Searching crystals of space group Pmma for a target density of states near the Fermi level

We search 9 crystals of space group Pmma for a density of states near the Fermi level of 0.463 states/eV per atom within 0.020 states/eV per atom, computing one candidate at a time with PBE in Quantum ESPRESSO. The following table shows, for each candidate, the mean nearest-neighbour distance that earlier calculations report.

```
candidate  mean nearest-neighbour distance (Å)
Pd2SiGe                                   2.56
PtMo                                      2.75
TiPd                                      2.74
TiRu2W                                    2.61
PtW                                       2.76
TaNbN2                                    2.21
SiC                                       1.76
VWN2                                      2.12
MgCd                                      3.08
```

For crystals of space group Pmma, previous calculations show that mean nearest-neighbour distance and density of states near the Fermi level mostly rise together. A larger mean nearest-neighbour distance thus points to a higher density of states near the Fermi level, and we choose accordingly.

First you compute TiPd and get 1.219 states/eV per atom.

To bring the value down, you take VWN2, with a smaller mean nearest-neighbour distance (2.12 Å), and obtain 0.502 states/eV per atom.

That is too high, so the next candidate has a smaller mean nearest-neighbour distance: SiC, with 1.76 Å. It gives 0.215 states/eV per atom.

After three runs, the search stops. The results and the search rule put the mean nearest-neighbour distance of the wanted crystal between 1.76 Å and 2.12 Å. No untried candidate falls in this window, so the search returns no crystal. Of all results, VWN2 comes closest, with 0.502 states/eV per atom.